### A search over the share of Hf replaced by Zr for a chosen formation energy of Hf2VRe3 (P6_3/mmc)

At which share of Hf replaced by Zr does the formation energy of Hf2VRe3 (P6_3/mmc) reach -0.392 eV/atom, within 0.002 eV/atom? We answer this with a series of PBE calculations in Quantum ESPRESSO 7.5. Runs were possible at 0, 25, 50, 75 and 100 % and at no other settings, which limits the question to these points.

We begin at 100 %, which yields -0.382 eV/atom.

With the first run at a limit of the range and its value too high, the search could move in one direction only. It turned next to 75 %, and the result was -0.391 eV/atom.

That is close enough to the target of -0.392 eV/atom, and the search is complete after two runs.